A value of the biaxial strain in the (0001) plane is looked for at which the density of LiAlO2 (R-3m) lies within 0.01 g/cm³ of 3.39 g/cm³. The calculations are done in GPAW with PBEsol+D3(BJ). For this question, the settings at which runs can be carried out are -0.75, 0, +0.75 and +1.5 %, and no others.

First, the calculation is run at 0 %, giving 3.44 g/cm³. The result obtained so far is too high. This can be corrected by using the fact that stretching a crystal usually lowers its density. On that basis +0.75 % is chosen, giving 3.39 g/cm³. This is within the tolerance, so the search is complete.